Problem: at which strain along [100] under uniaxial stress does the volume per atom of Ta2O5 (C2/c) reach 12.031 Å³, within 0.005 Å³? We answer this with PBEsol calculations in Quantum ESPRESSO 7.5. Calculations are available only at the following settings: 0, +0.75, +1.5 and +2.25 %.

Starting at 0 %, the calculation yields 11.955 Å³. Recall that stretching a crystal usually gives it more volume. The value so far being too low, the next run takes +0.75 %, and the result is 11.992 Å³. Fitting a straight line to the last two results puts the target at roughly +1.54 %. Running at +1.5 %, the nearest setting, gives 12.028 Å³. With this result inside the tolerance, the search ends after three runs.